Goal: find the strain along [1-100] under uniaxial stress at which the uniaxial stress of Al2PN (P3m1) reaches 1.5 GPa, within 0.3 GPa. Calculated with PET-OMAD-S in UPET. The available settings are -2.4, -1.2, +1.2 and +2.4 %. Nothing in between can be run.

Initial setting +2.4 %. Got 3.4 GPa. Value too high at this point. More stretching needs more tensile stress, so we try +1.2 % next. The run gives 1.6 GPa. This is within the tolerance of the target. The search ends.